Ti4CN3 (Cmmm) and the strain along [010] under uniaxial stress needed for a target volume per atom

We look for the strain along [010] under uniaxial stress that brings the volume per atom of Ti4CN3 (Cmmm) to 9.369 Å³, within 0.009 Å³, using PET-OMAD-S calculations in UPET. Each candidate setting must come from this list: -1.6, -0.8, 0, +0.8 and +1.6 %.

The search opens at 0 % with a result of 9.413 Å³. So far the result is too high, and physics points the way: stretching a crystal usually gives it more volume. The search therefore tries -0.8 % and obtains 9.366 Å³. This one is within the tolerance, and the search finishes.